## Finding the share of S replaced by N that gives ZrSeS (C2/m) a chosen lattice parameter b

The aim is to find the share of S replaced by N at which the lattice parameter b of ZrSeS (C2/m) reaches 3.688 Å, within 0.002 Å. Calculations with PBE+D3(BJ) in the unnamed code answer this. Runs could be carried out at 0, 8.33, 12.5 and 25 % and at no other setting.

The first run, at 12.5 %, gives 3.666 Å.

This value is too low. A single run does not show which way to go, so a second run is made at 0 %. It gives 3.689 Å. With this result, the target of 3.688 Å is met within the tolerance. The search is complete.